Among 11 crystals of three elements, we look for one whose mean nearest-neighbour distance lies within 0.030 Å of 2.388 Å. The calculations use SIESTA at the PBEsol level, one candidate at a time.

The candidates, with their known values of mean atomic mass, are as follows.

```
candidate  structure  mean atomic mass (u)
TaAl2Pt       I4/mmm                 107.5
Sc4In3N7        R-3m                  44.5
Al2SbAs        P-4m2                  62.7
ZrMoSi2         Pmm2                  60.8
LaBiO4          C2/c                  68.6
KLiF2         P4/mmm                  21.0
Ni3PtGe4          Pm                  82.7
SnSe2O6         Pa-3                  41.4
AlInO3          R-3c                  38.0
InAlSb2         C222                  96.3
Si6GeSn        P-42m                  45.0
```

The search draws on a trend seen in earlier results for crystals of three elements, where a higher mean atomic mass mostly comes with a larger mean nearest-neighbour distance. For the first candidate, TaAl2Pt, the result is 2.791 Å. Since the value is too high, LaBiO4 is tried next because of its lower mean atomic mass of 68.6 u. Its result is 2.167 Å. The last two results, joined by a straight line, indicate a mean atomic mass of around 82.4 u. The closest candidate still available is Ni3PtGe4 (82.7 u). Its result is 2.373 Å. This crystal meets the target of 2.388 Å, which concludes the search after three runs.